Among 12 films with (10-10) faces, one with an electron affinity of 1.8 eV, within 0.1 eV, is to be found. Candidates are calculated one by one with PBE+D3(BJ) in CP2K.

Earlier calculations give the band gap of each candidate, listed in the table below.

```
candidate,crystal structure,film,band gap (eV)
LiCl(10-10),wurtzite,6.8 Å,5.9
AlAs(10-10),–,"14 Å, As at the surface",1.5
Al4As3N(10-10),–,"14 Å, N at the surface",1.0
Al4As3P(10-10),–,"14 Å, P at the surface",1.6
CdSe(10-10),wurtzite,3.7 Å,1.8
ZnO(10-10),wurtzite,8.4 Å,1.1
SiC(10-10),wurtzite,"21.4 Å, H-capped",2.5
Al2GaB3P3N3(10-10),P31m,9.6 Å,1.7
CdS(10-10),wurtzite,3.6 Å,2.1
AlGa2In3As3P3(10-10),P31m,6.2 Å,0.9
Al4SbAs3(10-10),–,"14 Å, Sb at the surface",0.7
SnO2(10-10),P3_121,7.6 Å,1.1
```

Earlier calculations on films with (10-10) faces show that the electron affinity mostly decreases as the band gap increases. This rule, which we apply only to films with (10-10) faces, guides the choice. Our first choice is Al4SbAs3(10-10), which gives 3.7 eV. We are above the target, so we move to SiC(10-10), with a larger band gap of 2.5 eV. Its result is 2.3 eV. This is too high, so we turn to a crystal with a larger band gap: LiCl(10-10), with 5.9 eV. It gives 1.8 eV. Since this crystal meets the target, the search is finished after three runs.